The target is a lattice parameter b of 6.9890 Å for CaAu2SiS4 (I222), with a tolerance of 0.0100 Å. We vary the share of Au replaced by Ag and compute each setting with PBEsol in VASP 6.6.1. We restrict the calculations to the settings 0, 25, 50, 75 and 100 %, since the setup admits no others.

The first run, at 0 %, gives 6.8568 Å. The value from the first run is too low. That run used an extreme setting, so the search moves to the one side left open and tries 25 %. The result is 6.8861 Å. Not far enough yet. The next run goes on to 50 % and returns 6.9871 Å. That meets the tolerance, so no further run is needed.